The question was which of 14 crystals of space group P-6m2 comes to a density of states near the Fermi level of 1.12 states/eV per atom, within 0.03 states/eV per atom. I calculated the density of states near the Fermi level one candidate at a time with PBEsol in the unnamed code.

Earlier calculations give the mean nearest-neighbour distance for every candidate, and I have collected these in the following table.

| candidate | mean nearest-neighbour distance (Å) |
|---|---|
| Co2Ni2SiGe | 2.3104 |
| ScAl3C3 | 2.0118 |
| CuRu5 | 2.6001 |
| TaWN2 | 2.1909 |
| Rh9Mo | 2.6583 |
| Th2CoAu3 | 2.8187 |
| CrMoCN | 2.0567 |
| Cr2WP3 | 2.3277 |
| Rh3Mo | 2.6687 |
| V2W3N5 | 2.1152 |
| Ti4AlInC2 | 2.3059 |
| Hf2TaN3 | 2.2392 |
| InCuPd2 | 2.6247 |
| SrAlGe | 2.7828 |

For crystals of space group P-6m2, earlier results show the mean nearest-neighbour distance and density of states near the Fermi level mostly rise together: where the mean nearest-neighbour distance is larger, the density of states near the Fermi level is mostly higher as well. That guided the choice. I started with InCuPd2, whose density of states near the Fermi level came out at 0.41 states/eV per atom. This was too low, which called for a larger mean nearest-neighbour distance. I chose Th2CoAu3 at 2.8187 Å, and the result was 1.13 states/eV per atom. That makes this crystal the one being looked for, and the search stops here.